### Which strain along [100] under uniaxial stress gives FeCo3Ni3Ge (P4mm) the mean nearest-neighbour distance we want?

For FeCo3Ni3Ge (P4mm), the aim is a mean nearest-neighbour distance of 2.4431 Å, within 0.0010 Å. The question is what strain along [100] under uniaxial stress gets there, and PBEsol calculations in the unnamed plane-wave code answer it. Here the choice is restricted: a run can be set up at -3.6, -2.4, -1.2 and 0 %, but nowhere else.

Starting at 0 %, the calculation gives 2.4492 Å.

It is well established that stretching a crystal usually moves its atoms apart. Given that the current value is too high, -1.2 % is the natural next choice, and it yields 2.4437 Å. This lands close enough to the target of 2.4431 Å, and the search stops there.